The following question is considered: at which share of Te replaced by S is a lattice parameter c of 12.50 Å obtained for W3MoTe4Se4 (Pm), within 0.04 Å? It is answered by calculations with PBE+D3(BJ) in GPAW. The settings open to calculation are restricted to 0, 25, 50, 75 and 100 %.

The first run, at 75 %, gives 12.72 Å. This exceeds the target, but one run alone does not reveal how the value responds to the setting. A second run at 100 % gives 12.52 Å. The deviation from the target of 12.50 Å is within the tolerance, so the search stops here, after two runs in all.